Matching a wanted density within a set of crystals of space group Amm2

This search looks among 13 crystals of space group Amm2 for one with a density of 11.192 g/cm³, within 0.300 g/cm³. Candidates are calculated one by one with PBEsol in VASP 6.6.1. The following table lists the candidates with their mean atomic mass, known beforehand.

| candidate | mean atomic mass (u) |
|---|---|
| Al2GaBP3N | 30 |
| Cr3Pt2Re3 | 138 |
| Ag5S4NCl2 | 63 |
| Ni5AgSn2 | 80 |
| CaCdSn2 | 97 |
| Ga3SbN4 | 48 |
| CdCoB2 | 48 |
| ScVPt2 | 122 |
| Si5Sn3 | 62 |
| Co3Cu3Bi2 | 98 |
| CrW2As2C | 97 |
| CuAgO4 | 39 |
| SrHfO3 | 63 |

For crystals of space group Amm2, earlier results link the mean atomic mass and the density. A higher mean atomic mass mostly means a higher density. The choice of candidates follows this rule. The first candidate is Ag5S4NCl2. Its density comes out at 5.487 g/cm³. This is under the target. Next is ScVPt2, with a higher mean atomic mass of 122 u. The result is 12.843 g/cm³. A straight line through the last two results puts the target at a mean atomic mass of about 109 u. Of the candidates left, Co3Cu3Bi2 comes nearest, with 98 u. It gives 11.068 g/cm³. This is the crystal we were looking for. No more candidates are needed.